To find the biaxial strain in the (010) plane that brings the volume per atom of Mn3Ga2Fe3 (Amm2) to 12.25 Å³ within 0.04 Å³, a series of SevenNet-0 calculations was run in SevenNet. Calculations are, however, available only at -3, -1.5, 0, +1.5 and +3 %, so the answer must be drawn from these settings alone.

The calculation at +3 % returns 12.55 Å³. Because stretching a crystal usually gives it more volume, a value that is too high indicates which side of the range to explore. The next run, at 0 %, yields 12.01 Å³. A linear estimate from the last two points places the target near +1.3 %, so the next run is at +1.5 %, the closest setting available. It gives 12.27 Å³. This agrees with the target of 12.25 Å³ to within the tolerance, and the search ends after three runs.